The question addressed by these r2SCAN calculations in VASP is at which share of Ru replaced by Os the density of states near the Fermi level of TaRu (Imma) equals 0.591 states/eV per atom, within a tolerance of 0.004 states/eV per atom. Only the settings 0, 25, 50, 75 and 100 % were available for the runs.

The search begins at 25 %, with a result of 0.634 states/eV per atom. As the result is too high and the direction of change is not yet known, we try 50 % next and obtain 0.612 states/eV per atom. A linear estimate from the last two results places the target near 74 %, so the next run is at 75 %, the closest available setting. It yields 0.591 states/eV per atom. This is within the tolerance of the target, so the search ends here.